## Finding among crystals of space group Imma a crystal with a given mean nearest-neighbour distance

To find which of 15 crystals of space group Imma reaches a mean nearest-neighbour distance of 2.6637 Å within 0.0300 Å, the candidates are calculated in turn with r2SCAN in the unnamed plane-wave code.

The candidates are listed below together with their mean atomic mass, which does not need to be calculated.

```json
[
  {"candidate": "SrZrO3", "mean atomic mass (u)": 45.4},
  {"candidate": "InRuPb", "mean atomic mass (u)": 141.0},
  {"candidate": "PtSnS4", "mean atomic mass (u)": 73.7},
  {"candidate": "RuW", "mean atomic mass (u)": 142.5},
  {"candidate": "Co2PtO4", "mean atomic mass (u)": 53.8},
  {"candidate": "MgGaInO4", "mean atomic mass (u)": 39.0},
  {"candidate": "SrSnO3", "mean atomic mass (u)": 50.9},
  {"candidate": "BaTi2SnO7", "mean atomic mass (u)": 42.2},
  {"candidate": "LaLuZr2O7", "mean atomic mass (u)": 55.3},
  {"candidate": "ZnCdSb2O7", "mean atomic mass (u)": 48.5},
  {"candidate": "RbNbWO6", "mean atomic mass (u)": 50.9},
  {"candidate": "ScInN2", "mean atomic mass (u)": 46.9},
  {"candidate": "NaNbWO6", "mean atomic mass (u)": 44.0},
  {"candidate": "PbZrO3", "mean atomic mass (u)": 69.3},
  {"candidate": "NbCrMo", "mean atomic mass (u)": 80.3}
]
```

Previous results for crystals of space group Imma point to a common trend, in which candidates with a higher mean atomic mass mostly have a larger mean nearest-neighbour distance. This trend is used to pick the next candidate.

The first calculation is for Co2PtO4. Its mean nearest-neighbour distance comes out as 1.9931 Å. Because the value is too low, the search turns to InRuPb, which has a higher mean atomic mass (141.0 u). The calculation gives 2.8010 Å. Since the value is too high, a candidate with a lower mean atomic mass is chosen next. This is PtSnS4, whose mean atomic mass is 73.7 u, and its result is 2.4261 Å. The last result falls short of the target, so NbCrMo is calculated next, with a higher mean atomic mass of 80.3 u. It gives 2.6590 Å. That meets the target of 2.6637 Å within the tolerance, and the search stops after four runs.